## A crystal with a chosen substitution energy among indium-doped crystals that contain carbon

Target: a substitution energy of 0.35 eV, within 0.07 eV. The candidates are 15 indium-doped crystals that contain carbon. Their substitution energy is calculated one by one with PBEsol in VASP 6.6.1. Each candidate already has a calculated change in volume per atom. The values are as follows.

```
candidate	crystal structure	defect	change in volume (%)
Nb2SnC	P6_3/mmc	In-doped, cell of 32 atoms	-0.132
Si3Ge3SnC	Pmm2	In-doped, cell of 32 atoms	-1.131
Si4SnC5	P3m1	In-doped, cell of 40 atoms	-0.218
MgSc6CdC2	Fm-3m	In-doped, cell of 40 atoms	-0.578
Si4GeC3	Amm2	In-doped, cell of 32 atoms	2.766
Cr2AlC	P6_3/mmc	In-doped, cell of 32 atoms	1.628
Ti3GeC2	P6_3/mmc	In-doped, cell of 48 atoms	1.150
Si4GeSn2C5	Pm	In-doped, cell of 24 atoms	-0.210
TiTaAlC	P-3m1	In-doped, cell of 32 atoms	1.002
MoSiC2	P-4m2	In-doped, cell of 32 atoms	1.234
SnGeSiC	R3m	In-doped, cell of 28 atoms	1.934
Y2MgC2	P-6m2	In-doped, cell of 35 atoms	0.353
Si5SnC6	Cm	In-doped, cell of 36 atoms	2.421
Si5GeSnC5	P3m1	In-doped, cell of 36 atoms	2.881
Y3TlC	Pm-3m	In-doped, cell of 40 atoms	0.050
```

The candidates are indium-doped crystals that contain carbon. For such indium-doped crystals that contain carbon, earlier results link a larger change in volume per atom with a higher substitution energy in most cases. The choice relies on this link.

1. The opening candidate is In-doped Si3Ge3SnC, with a result of -0.20 eV.
2. The value falls short. A larger change in volume per atom should help. In-doped MgSc6CdC2 has -0.578 % and gives -2.07 eV.
3. Against the rule of thumb, In-doped MgSc6CdC2 moved the value away from the target. The change in volume per atom does not settle everything. The search carries on. Since the result is too low, the next candidate has a larger change in volume per atom. In-doped SnGeSiC (1.934 %) gives 1.62 eV.
4. Linear estimate: the target lies at a change in volume per atom of about 1.069 %. Among those left, In-doped TiTaAlC is closest, with 1.002 %. It gives 0.34 eV.

This is the crystal sought. The search is complete.